PET-MAD-S 1.6 calculations in UPET, one candidate at a time, are used to find which of 12 crystals that contain tin has a bulk modulus of 116.44 GPa to within 4.00 GPa. From earlier calculations, the formation energy of each candidate is known:

| candidate | structure | formation energy (eV/atom) |
|---|---|---|
| Hg2SnS3 | Immm | -0.2265 |
| MgSnTeSe | P4/mmm | -0.6976 |
| CdCu2SnTe4 | Aem2 | -0.2285 |
| InCuAg5Sn | Pm | 0.0254 |
| GeSn2N4 | P2_1/m | 0.1052 |
| HfSn5C6 | P31m | 0.5484 |
| Si2Sn3C3 | P3m1 | 0.7242 |
| Sn5C3 | P-43m | 0.9446 |
| ZnSnAsP | I2_12_12_1 | -0.2679 |
| Si3Sn4Pb9 | P3m1 | 0.2570 |
| Si4Ge2SnC3 | P3m1 | 0.3504 |
| Si6GeSn3 | R3m | 0.1428 |

Earlier results for crystals that contain tin show that those with a higher formation energy mostly have a higher bulk modulus. This guides the choice of the next candidate.

The first candidate is Si6GeSn3. Its bulk modulus comes out as 66.58 GPa. Below target. Next is Si2Sn3C3, with a higher formation energy of 0.7242 eV/atom: 115.55 GPa. That is within the tolerance around the target of 116.44 GPa, so this crystal is the answer. The search took two runs.